Calculations with optB88-vdW in CP2K were run to find the biaxial strain in the (010) plane that brought the mean nearest-neighbour distance of PdSe2 (P2_1/c) to 2.471 Å within 0.001 Å. Runs were restricted to -3, -2, -1 and 0 %.

At 0 %, the initial run yielded 2.482 Å. Because stretching a crystal usually moves its atoms apart, and because the value so far was too high, the search continued with -1 %. This run gave 2.478 Å.

By linear estimate from the two latest runs, the target lay near -2.8 %. The next run used -3 % and gave 2.470 Å. That value lay within the tolerance, and the search was closed.